Calculations with PBEsol in VASP, made for one candidate at a time, are to find which of 8 crystals that contain tellurium has a minimum direct gap of 0.698 eV, within 0.030 eV. The candidates and their known mean atomic masses are as follows.

| candidate | structure | mean atomic mass (u) |
|---|---|---|
| Pb4TeS3 | Cm | 131.57 |
| ZnCdHgTe3 | Imm2 | 126.86 |
| In4TeSeS2 | Pm | 91.25 |
| TlAgTe | Pnma | 146.62 |
| Pb4TeSe2S | Cm | 143.30 |
| Pt4TeS7 | R3m | 94.36 |
| Cd4Te3Se | P-4m2 | 113.93 |
| KScTeS | Pmm2 | 60.93 |

Earlier results for crystals that contain tellurium show that those with a higher mean atomic mass mostly have a smaller minimum direct gap. This relation guides the choice among the candidates. First, Pb4TeSe2S is calculated. Its minimum direct gap comes out as 0.325 eV. To raise the value, a crystal with a lower mean atomic mass is needed. Cd4Te3Se, with 113.93 u, gives 0.516 eV. A straight line through the last two results suggests a mean atomic mass near 85.94 u. In4TeSeS2, at 91.25 u, is the nearest remaining candidate and yields 1.100 eV. This is too high, so a crystal with a higher mean atomic mass comes next: Pt4TeS7, with a mean atomic mass of 94.36 u. It gives 0.843 eV. Taken together, the results and the rule that guided the search place the wanted crystal at a mean atomic mass between 94.36 u and 113.93 u. None of the candidates not yet computed falls in this interval, so the search ends without a match. The closest result is that of Pt4TeS7, at 0.843 eV.